## Search over pressure for the target change in volume per atom of Ga2In2AsN3 (P3m1)

At what pressure does the change in volume per atom of Ga2In2AsN3 (P3m1) reach -3.97 %, within 0.20 %? Calculations with r2SCAN+D3(BJ) in the unnamed code were used to find out. Bear in mind that we can only look at 1, 2, 3 and 4 GPa, since those are the settings for which runs can be done here.

The search begins at 2 GPa, which gives -2.78 %. The value is above the target. With only one point the direction is not yet known, so we tried 4 GPa next and got -4.97 %. A straight-line estimate through the last two runs lands at about 3.1 GPa. Since 3 GPa is the nearest available setting, that was run next, giving -3.91 %. That meets the target within the tolerance, which ends the search after three runs.

The runs described in this entry are summarised below, in the order in which they were run.

```json
[
  {"pressure (GPa)": 2, "change in volume (%)": -2.78},
  {"pressure (GPa)": 4, "change in volume (%)": -4.97},
  {"pressure (GPa)": 3, "change in volume (%)": -3.91}
]
```